Which pressure gives W2TeSe3 (P3m1) a lattice parameter a of 3.3367 Å, within 0.0040 Å? Runs with rev-vdW-DF2 in VASP settle this. Only 0, 2, 4 and 8 GPa may be used as settings for the runs.

At 0 GPa the result is 3.3590 Å. The value so far is too high. Since pressure usually shortens the lattice parameters, the next setting to try is 2 GPa, which gives 3.3353 Å. This is within the tolerance of the target, so the search ends here.